Here the search runs over 9 crystals that contain lithium. The aim is an elastic constant C12 of 58 GPa, within 6 GPa, and each candidate is calculated separately with GFN1-xTB in tblite.

Previous calculations provide the volume per atom for all candidates. They are shown in the table that follows.

| candidate | structure | volume per atom (Å³) |
|---|---|---|
| LiAg3Cl4 | P-43m | 24.63 |
| LiMo3S6 | P-3m1 | 16.21 |
| LiHgC12 | P6/mmm | 12.41 |
| LiCdC12 | P6/mmm | 11.86 |
| LiZnC12 | P6/mmm | 11.39 |
| LiW3S6 | P-3m1 | 15.59 |
| LiW6Se8 | R-3 | 19.57 |
| LiZr4CuS8 | F-43m | 20.27 |
| LiTi2Se4 | spinel | 19.89 |

Earlier results for crystals that contain lithium show that those with a larger volume per atom mostly have a lower elastic constant C12. This guides the choice of the next candidate.

We begin with LiAg3Cl4 and obtain 36 GPa. This is too low, so the next candidate should have a smaller volume per atom: LiZr4CuS8, with a volume per atom of 20.27 Å³. It gives 59 GPa. With this, the crystal that matches the target of 58 GPa has been found.